**Search for the share of S replaced by Se that yields a target volume per atom in TaSN (P4/nmm)**

This search addresses the share of S replaced by Se at which TaSN (P4/nmm) attains a volume per atom of 14.2 Å³ (tolerance 0.1 Å³), using UPET at the PET-OMat-S level. The search was confined to the discrete settings 0, 25, 50, 75 and 100 %.

A value of 13.2 Å³ results from the initial calculation at 25 %.

This falls short of the target, and with only one run available the direction of change is unknown. A run at 50 % gives 13.5 Å³.

The direction is confirmed but the distance is too short, so the next run is placed at 75 %. It results in 13.9 Å³.

The target is estimated at roughly 94 % by a straight line through the last two points. The calculation is performed at the nearest available setting, 100 %, giving 14.2 Å³.

The result falls within the tolerance, and the search was terminated at this point.